### Determination of the pressure that yields a prescribed minimum direct gap in NaZnHCl2 (Pmmm)

Calculations with LDA in SIESTA are used to find the pressure for which NaZnHCl2 (Pmmm) attains a minimum direct gap of 3.345 eV, to within 0.009 eV. Prior to these calculations, the structures were relaxed with PBE. The settings considered here are restricted to 0, 5, 10, 15 and 20 GPa.

The search is begun at 0 GPa, where 3.198 eV is found. The first calculation used the setting at one end of the range and gave a value below the target. The search was accordingly restricted to the remaining side, where 5 GPa yielded 3.300 eV. Since the target was approached but not reached, the setting is moved further, to 10 GPa, resulting in 3.348 eV. This lies within the tolerance, and the search was concluded after three runs.